For Al5GaSb4P2 (Cm), the strain along [010] under uniaxial stress was sought at which the calculated band gap equals 0.337 eV within 0.009 eV. All runs used PBEsol in VASP. At 0, +1.5, +3 and +4.5 %, and at no other setting, runs could be performed.

A value of 0.428 eV is obtained in the first run, at +1.5 %. With the result too high and no direction yet known, a second calculation at +3 % gives 0.343 eV. Since this is within the tolerance, no further runs are needed, and the search is complete after two runs.